## On the thickness of a hydrogen-capped film with (11-20) faces required for a prescribed ionisation energy of SiGe (wurtzite)

The target is an ionisation energy of 5.93 eV for SiGe (wurtzite), within 0.05 eV. The corresponding thickness of a hydrogen-capped film with (11-20) faces is located by a sequence of HSE06@PBE calculations in GPAW. The crystal structures used here had previously been relaxed with r2SCAN. The set of settings at which runs are possible is limited to 3.9, 5.9, 7.8 and 9.8 Å.

The first run, at 7.8 Å, gives 5.10 eV. As the result is too low and its dependence on the setting is not yet known, a second run follows at 5.9 Å, which yields 5.45 eV. Since the last step moved towards the target without reaching it, the setting is advanced further, to 3.9 Å, where the value is 5.92 eV. This value meets the target of 5.93 eV within the tolerance, and no further run is needed.

A complete record of the runs described above, in the order in which they were made, is given in the following table.

\begin{tabular}{lr}
\hline
thickness (Å) & ionisation energy (eV) \\
\hline
7.8 & 5.10 \\
5.9 & 5.45 \\
3.9 & 5.92 \\
\hline
\end{tabular}